## Dependence of the mean nearest-neighbour distance of GaAlSb2 (P-4m2) on biaxial strain in the (001) plane

We searched for the biaxial strain in the (001) plane at which the mean nearest-neighbour distance of GaAlSb2 (P-4m2) equals 2.6514 Å to within 0.0020 Å. All runs used PBEsol+D3(BJ) as implemented in VASP 6.6.1. Runs can be performed at -1.2, 0, +1.2 and +2.4 %, and at no other setting.

A first calculation at 0 % yielded 2.6287 Å. So far the result is too low. It is known that stretching a crystal usually moves its atoms apart. The search therefore moves to +2.4 %. There the value is 2.6507 Å. This meets the tolerance. In total, the search required two runs.